It was to be determined at which pressure the volume per atom of La2Y2Si3 (P-6m2) comes to 29.886 Å³ within 0.100 Å³. Calculations were performed with VASP 6.6.1 at the PBE level. Runs are available at 0, 1.5, 3 and 4.5 GPa only.

Initially, 0 GPa was used, and 31.524 Å³ was obtained. So far the result is too high. It is known that pressure lowers the volume per atom. Accordingly, 1.5 GPa is chosen as the next setting, and 30.637 Å³ is obtained. A linear estimate from the two most recent runs gives about 2.8 GPa. Since 3 GPa is the nearest available setting, it was used. The result was 29.848 Å³. This lies within the tolerance, and the search is ended.